We want to find the pressure at which AlB3N4 (Imm2) has a density of 2.665 g/cm³, give or take 0.020 g/cm³. The runs use PBE+D3(BJ) in the unnamed code. The settings available for a run are 0, 2, 4 and 8 GPa, and nothing in between.

We start at 0 GPa and get 2.425 g/cm³. So far the value is too low, and pressure raises the density. That points to 4 GPa as the next setting, and it gives 2.660 g/cm³. This meets the target within the tolerance. The search took two runs in total.